At which share of Se replaced by S does the refractive index of Ga2TeSe2 (I4_1md) reach 2.473, within 0.004? We answer this with r2SCAN calculations in the unnamed plane-wave code. We can only run the calculation at 0, 25, 50, 75 and 100 %. No other settings are available.

The first setting is 25 %. It gives 2.483. The result is too high, and one run cannot tell us which way to move. At 75 % we get 2.442. The runs at 25 % and 75 % bracket the target. The next run is at 50 %, in between. The result is 2.464. There is no setting between 25 % and 50 %. The target, 2.473, falls between their results, but neither is close enough. The best we can do is 50 %, which gives 2.464. If the value changed linearly between the two, it would reach the target at about 38 %.